At what shear strain between [001] and [100] does La2TiGeO7 (Cmc2_1) arrive at a band gap of 2.531 eV, give or take 0.004 eV? The search below answers this with PBEsol calculations in VASP 6.6.1. Runs are available at 0, +1.5, +3 and +4.5 % and at no other settings.

A first calculation at 0 % yields 2.563 eV. The search began at the edge of the range, where the result turned out too high. That narrowed the options to settings on one side only, and the following run, with +1.5 %, gives 2.558 eV. The last step went the right way but not far enough, so the next run goes further, to +4.5 %. It gives 2.483 eV. A straight line through the last two runs reaches the target at about +2.6 %. The nearest available setting is +3 %, which gives 2.529 eV. That falls inside the tolerance, which brings the search to a close.